**Selecting crystals of space group P3m1 by minimum direct gap**

This entry seeks, among 13 crystals of space group P3m1, one with a minimum direct gap of 1.880 eV, within 0.080 eV. The minimum direct gap is calculated for one candidate at a time with LDA in CP2K 2026.2. Structural relaxation preceded these calculations and was done with PBEsol. The table lists the candidates with their known mean atomic masses.

| candidate | mean atomic mass (u) |
|---|---|
| Sc4AlGa3N8 | 33.0 |
| YGa4BN6 | 38.6 |
| YAlN2 | 36.0 |
| B2PN | 16.7 |
| ZrSiC2 | 35.8 |
| MgZn4CdO6 | 41.2 |
| YSc2Ga3N6 | 39.3 |
| ScAl2In3N6 | 44.0 |
| Ge2SnTe2Se | 99.7 |
| Al2GaP3 | 36.1 |
| YAl4InN6 | 33.0 |
| AlIn2N3 | 49.8 |
| AlIn2BN4 | 40.4 |

In earlier results for crystals of space group P3m1, crystals whose mean atomic mass is higher mostly had a smaller minimum direct gap. The search follows this rule within the family.

The search opens with YAlN2, whose minimum direct gap comes out as 2.370 eV. Since the result exceeds the target, AlIn2N3 follows, its mean atomic mass being higher at 49.8 u. The result is 0.243 eV. From a linear estimate the target lies near a mean atomic mass of 39.2 u. Among the candidates left, YSc2Ga3N6 at 39.3 u is closest. It returns 1.232 eV. With the result too low, Al2GaP3 is chosen for its lower mean atomic mass of 36.1 u. It returns 1.910 eV. That value meets the target of 1.880 eV, so this crystal is the one looked for.